# Setting the shear modulus of Ca2ZnN2 (I4/mmm) by adjusting the share of Ca replaced by Sr

This section determines the share of Ca replaced by Sr for which Ca2ZnN2 (I4/mmm) attains a shear modulus of 40.80 GPa, to within 0.50 GPa, using PBEsol calculations in VASP. For this question, the available settings are 0, 25, 50, 75 and 100 %. Runs at any setting in between cannot be made.

At 0 %, the first run gives a value of 47.84 GPa.

The search began at one of the two extreme settings, and the value obtained there was too high. This leaves only the settings on a single side as options, and 25 % was run next. It gave 43.58 GPa.

By a linear estimate from the two most recent runs, the target lies at about 41 %. The calculation at the nearest available setting, 50 %, gives 40.53 GPa.

This meets the target: at 50 % the result is 40.53 GPa, close enough to 40.80 GPa. The search took three runs.